Question: at which share of Sc replaced by Al does the longitudinal speed of sound of ScN (rock salt) reach 10.04 km/s, within 0.09 km/s? The answer is obtained from PBEsol calculations in VASP 6.6.1. Calculations are available only at 0, 25, 50, 75 and 100 %.

Run 1: 50 %, result 10.54 km/s. Too high, and with a single point the direction is undetermined. A second run at 0 % yields 9.98 km/s. This satisfies the tolerance for the target value 10.04 km/s, and the search ends after two runs. Exactly 10.04 km/s corresponds, by interpolation between the runs, to about 5.4 %.